For Sb6Te8S (single layer), the biaxial strain in its plane is sought at which a minimum direct gap of 0.63 eV is obtained, with a tolerance of 0.01 eV. All runs were carried out with PBEsol in VASP 6.6.1. The settings accessible to the calculations are restricted to 0, +0.8, +1.6 and +2.4 %.

At 0 %, a value of 0.82 eV is obtained. Since the value at the extreme setting used first was too high, the search was continued on the only remaining side, with +0.8 %. A value of 0.81 eV was obtained.

The change moved the result towards the target without reaching it, so the setting is advanced further to +2.4 %. This gives 0.63 eV. This result meets the target within the tolerance. The search was accordingly concluded, three runs having been made in all.